We want to find the biaxial strain in the (001) plane that brings the mean nearest-neighbour distance of ZrHf2TiO8 (Pmm2) to 1.9383 Å, within 0.0007 Å. The mean nearest-neighbour distance is calculated with PBE, using VASP. Runs are possible at -2, -1, 0, +1 and +2 % and at no other setting.

The first run, at 0 %, gives 1.9422 Å.

With the result too high, the choice of the next setting follows from the fact that stretching a crystal usually moves its atoms apart. Running −1 % gives 1.9386 Å. This meets the tolerance, and no further runs are needed.